Calculations with PET-OMat-S in UPET serve to find the biaxial strain in the (0001) plane that brings the density of Zr2Hf2C3N (R-3m) to 9.70 g/cm³, to within 0.01 g/cm³. Calculations are available only at -1, -0.5, 0, +0.5 and +1 %, so the answer must be chosen from these settings.

Starting at -1 % gives 9.84 g/cm³. The value so far is too high. Since stretching a crystal usually lowers its density, the next run uses 0 %, which gives 9.70 g/cm³. The result is within the tolerance, which ends the search after two runs.